**Searching crystals of space group P4/mmm for a wanted volume per atom**

We have 11 crystals of space group P4/mmm. We want one with a volume per atom of 12.5 Å³, give or take 0.7 Å³. Each candidate is calculated in turn, using PBE in VASP 6.6.1. The mean atomic mass needs no new calculation. Here are the known values for all candidates.

```
candidate  mean atomic mass (u)
Ir4W                      190.5
CdH2                       38.1
SrBr3                      81.8
TiPt5                     170.5
SmInO                      93.7
GaH                        35.4
In2O                       81.9
ErTl3Br                   172.1
Si2As                      43.7
Si2C3                      18.4
GeSn5Se6                   95.0
```

For crystals of space group P4/mmm, past results show a trend. When the mean atomic mass is higher, the volume per atom is mostly larger as well. We let this guide the search.

1. Candidate one is In2O, with a result of 20.2 Å³.
2. Too high, so the next pick has a lower mean atomic mass. That is Si2C3, at 18.4 u, and it comes out at 10.6 Å³.
3. Draw a straight line through the last two results. It puts the target at a mean atomic mass of about 31.0 u. Of the candidates left, GaH comes nearest, at 35.4 u. It gives 12.3 Å³.

We have found the crystal we were looking for. The search is over.